### A crystal with the target density among crystals of space group P-6m2

Among 12 crystals of space group P-6m2, I searched for one whose density equals 8.287 g/cm³ to within 0.200 g/cm³, using LDA calculations in SIESTA 5.4.2, one candidate at a time. The mean atomic mass of each candidate is already known and is listed in the following table.

```
candidate   mean atomic mass (u)
WSnTe4                    135.49
GaTlTeSe                  120.17
InBC                       45.88
NbBiTe4                   135.38
TaAsCl                     97.11
Pt3Ru3W2                  157.02
ReWTe2S2                  114.89
TaMoTe2Se2                115.01
Nb3CN2                     53.12
MgCuO2                     29.96
GaTe                       98.66
NbMo3S8                    53.10
```

I picked the next candidate using a trend seen in earlier results for crystals of space group P-6m2, where those with a higher mean atomic mass mostly also have a higher density.

1. The density of GaTe, the first candidate, is 5.583 g/cm³.
2. Because this is too low, I picked NbBiTe4 next, with a higher mean atomic mass (135.38 u). The calculation yields 7.943 g/cm³.
3. From a linear estimate based on the last two results, the target corresponds to a mean atomic mass near 140.73 u. The closest remaining candidate is WSnTe4, with 135.49 u. Its result is 8.377 g/cm³.

This crystal is therefore the one I was looking for.